Locating the biaxial strain in the (10-10) plane at which SiC (P6_3mc) reaches a target density

Search over biaxial strain in the (10-10) plane for SiC (P6_3mc). Goal: density 3.259 g/cm³ ± 0.020 g/cm³. Each run uses r2SCAN+D3(BJ) in the unnamed code. The available settings are limited to -3, -1.5, 0, +1.5 and +3 %.

At -1.5 % the result is 3.337 g/cm³. Current result: too high. Because stretching a crystal usually lowers its density, the search moves to 0 %. Result: 3.253 g/cm³. The target is 3.259 g/cm³, and this result is within tolerance. The search ends after two runs. Interpolation between runs puts exactly 3.259 g/cm³ at about -0.11 %.